The pressure required for a target maximum atomic spin moment of TiPtTe4 (P2/m)

The maximum atomic spin moment of TiPtTe4 (P2/m) should reach 0.11 μB, within 0.01 μB. The pressure needed for this is found from PBE+D3(BJ) calculations in GPAW 26.7.0. Calculations are available only at the following settings: 0, 2, 4 and 6 GPa.

The first run, at 0 GPa, gives 0.14 μB. A value that is too high at an extreme setting leaves one direction open. The search moves to 4 GPa, which gives 0.09 μB. Drawing a straight line through the last two results puts the target near 2.4 GPa. At 2 GPa, the nearest setting, the value is 0.11 μB. The result meets the target of 0.11 μB within the tolerance, so no further run is needed. The search took three runs.